### GeSe (single layer) and the strain along the line at right angles to a shortest lattice vector under uniaxial stress needed for a target minimum direct gap

This search asks which strain along the line at right angles to a shortest lattice vector under uniaxial stress gives GeSe (single layer) a minimum direct gap of 0.90 eV, to within 0.01 eV. Each step is a PBEsol calculation in GPAW 26.7.0. Only the settings -2, -1, 0, +1 and +2 % are available for calculation.

The first run, at 0 %, gives 0.87 eV.

We are below the target but cannot yet tell which way to move, so the next run uses +1 % and returns 0.90 eV. That meets the target of 0.90 eV within the tolerance, so no further runs are needed.